The question is which of 15 crystals of three elements has a minimum direct gap within 0.09 eV of 1.55 eV. PBEsol calculations in FLEUR are done for one candidate at a time. The geometries were taken from earlier relaxations with r2SCAN.

Known values of mean atomic mass for each candidate are given in the table.

| candidate | mean atomic mass (u) |
|---|---|
| HfPbO3 (cubic perovskite) | 86.7 |
| TlAsS2 (R-3m) | 85.9 |
| LiGaTe2 (I-42d) | 83.0 |
| Tl2SnCl6 (Fm-3m) | 82.2 |
| TlPbI3 (cubic perovskite) | 158.5 |
| Ba2CdN2 (I4/mmm) | 83.0 |
| InTlTe2 (I4/mcm) | 143.6 |
| CsMgSb (P4/nmm) | 93.0 |
| SrCa2As2 (P-3m1) | 63.5 |
| ScTaO4 (P2_1/c) | 48.3 |
| PbZrO3 (R3m) | 69.3 |
| TiCoBi (half-Heusler) | 105.3 |
| SnPbO3 (cubic perovskite) | 74.8 |
| Pb5SeS4 (C2/m) | 124.3 |
| YTlS2 (R-3m) | 89.4 |

For crystals of three elements, earlier results indicate that the minimum direct gap is mostly smaller when the mean atomic mass is higher. This rule guided the next choice.

The search begins with HfPbO3, which gives 2.37 eV.

Too high a value calls for a higher mean atomic mass. The next candidate, TiCoBi with 105.3 u, gives 1.60 eV.

This is the crystal being searched for, and the search ends after two runs.